# Finding a target volume per atom among crystals of space group Pm

The question here was which of the 14 crystals of space group Pm reaches a volume per atom of 27.4 Å³ to within 0.7 Å³. I used PET-MAD-S 1.6 in UPET 0.3.1 and calculated the candidates one after the other.

I started from the known mean atomic mass of the candidates, listed below.

| candidate | mean atomic mass (u) |
|---|---|
| Ga2In2Sb3As | 101 |
| Pt2SiGe | 123 |
| Al6SbAs2P3 | 44 |
| SiGeSn | 73 |
| TaNbBi2O10 | 61 |
| NbMo2CN2 | 54 |
| Mg3In3Ge2 | 70 |
| AlIn4SbAsP3 | 78 |
| Al2Ga4SbP2N3 | 47 |
| Cs3KAg2Sb2 | 112 |
| Sn2Te2SeS | 101 |
| Pb2TeSe | 155 |
| Si5Ge4PbC2 | 55 |
| In2AsP | 84 |

Earlier results for crystals of space group Pm show that those with a higher mean atomic mass mostly have a larger volume per atom. I used this to guide my choice.

My first calculation was for TaNbBi2O10, with a result of 15.0 Å³. Since the result was below the target, I moved to a higher mean atomic mass and tried Ga2In2Sb3As (101 u), which gave 30.3 Å³. The value was too high. I therefore picked In2AsP, with a lower mean atomic mass of 84 u, and got 27.0 Å³. So this is the crystal I was searching for, and I stopped at this point.